Target: a pressure of 5.00 GPa (within 0.30 GPa) for KTaO3 (cubic perovskite). The biaxial strain in the plane normal to [111] is varied and each setting is calculated with PBEsol in the unnamed plane-wave code. Calculations are available only at -2.5, -2, -1.5, -1 and -0.5 %.

Starting at -1.5 %, the run gives 3.72 GPa. The value so far is too low. Since stretching a crystal lowers the pressure in it, the next run uses -2.5 %, which gives 6.33 GPa. The last two results, joined by a straight line, point to about -1.99 %. At -2 %, the nearest setting, the result is 5.02 GPa. This value is close enough to 5.00 GPa, so no further runs are needed. Total: three runs.